Crystals that contain aluminium: search for a set minimum direct gap

Which of 10 crystals that contain aluminium had a minimum direct gap of 1.46 eV, to within 0.10 eV, was determined by calculating one candidate at a time with PBEsol in SIESTA 5.4.2. Values of the volume per atom, taken from earlier calculations, were available for all candidates and are listed below.

| candidate | volume per atom (Å³) |
|---|---|
| Al2O3 (R3m) | 9.17 |
| TaAlN2O (C2/m) | 11.71 |
| Zn3AlInO6 (R3m) | 11.53 |
| Al4GaInN6 (P3m1) | 11.50 |
| TaAlO4 (Cmmm) | 10.34 |
| LaLuAl2O6 (Imm2) | 10.47 |
| ScAl2InO6 (P-3m1) | 10.74 |
| Al2AsN (Cm) | 15.62 |
| LaYAl2O6 (Imm2) | 10.55 |
| GaAl3N4 (P-4m2) | 10.78 |

Since earlier results for crystals that contain aluminium had mostly paired a larger volume per atom with a smaller minimum direct gap, this relation was used to pick the next candidate.

First, TaAlN2O was calculated, giving 1.35 eV. This was too low, so a crystal with a smaller volume per atom came next: Zn3AlInO6, with 11.53 Å³. It gave 1.47 eV. With this result, the crystal that had been sought was found after two runs.